At which pressure does the lattice parameter c of HfTa3Si4 (Pmma) come to 9.17 Å, within 0.01 Å? This is answered with calculations in VASP, using LDA. The only settings that can be computed are 0, 1.5, 3 and 6 GPa.

A first calculation at 0 GPa yields 9.35 Å.

The last value was too high. It is known that pressure usually shortens the lattice parameters. We therefore try 1.5 GPa. With this setting the result is 9.30 Å.

A linear estimate from the last two runs puts the target near 5.4 GPa. The closest setting that can be used is 6 GPa. The run there gives 9.16 Å.

That meets the target of 9.17 Å. No further runs are needed.

The table below lists all runs described above, in the order in which they were made.

```
pressure (GPa)	c (Å)
0	9.35
1.5	9.30
6	9.16
```